Among 12 tellurium-doped crystals, one was sought with a substitution energy of 0.49 eV, within 0.06 eV. The PET-MAD-S 1.6+D3(BJ) calculations, run in UPET 0.3.1, took one candidate at a time. The table below shows the change in volume per atom for every candidate, taken from earlier calculations.

| candidate | crystal structure | defect | change in volume (%) |
|---|---|---|---|
| GaIn3Se2S2 | P3m1 | Te-doped, cell of 32 atoms | 1.58 |
| WMoSe2S2 | P3m1 | Te-doped, cell of 24 atoms | 3.58 |
| Cd4Se3S | P-43m | Te-doped, cell of 32 atoms | 2.01 |
| CdSe | zinc blende | Te-doped, cell of 32 atoms | 1.28 |
| In6As5P | C222 | Te-doped, cell of 24 atoms | 2.36 |
| GaInSe2 | R3m | Te-doped, cell of 28 atoms | 1.75 |
| Cd6Se5S | P3m1 | Te-doped, cell of 36 atoms | 1.14 |
| Bi4Se3 | R-3m | Te-doped, cell of 28 atoms | 0.98 |
| SnO2 | P4_2/mnm | Te-doped, cell of 24 atoms | 2.41 |
| SrZn2As2 | P-3m1 | Te-doped, cell of 30 atoms | 2.17 |
| HfSeS | P2_1/m | Te-doped, cell of 24 atoms | 2.22 |
| Ga2SeS | P3m1 | Te-doped, cell of 32 atoms | 2.92 |

Earlier results for tellurium-doped crystals showed that those with a larger change in volume per atom mostly had a higher substitution energy, and this guided the choice.

First came Te-doped Ga2SeS, and its substitution energy turned out to be 0.94 eV. The value was too high, pointing to a smaller change in volume per atom. The next candidate, Te-doped SnO2 with 2.41 %, gave 3.76 eV. The result for Te-doped SnO2 moved away from the target, against the rule of thumb, so the change in volume per atom was not all that counted. The search went on. Since the value was above the target, Te-doped Cd6Se5S was tried next, with a smaller change in volume per atom of 1.14 %. The result was 0.53 eV. The match was close enough to 0.49 eV, and the search among the crystals ended with this one.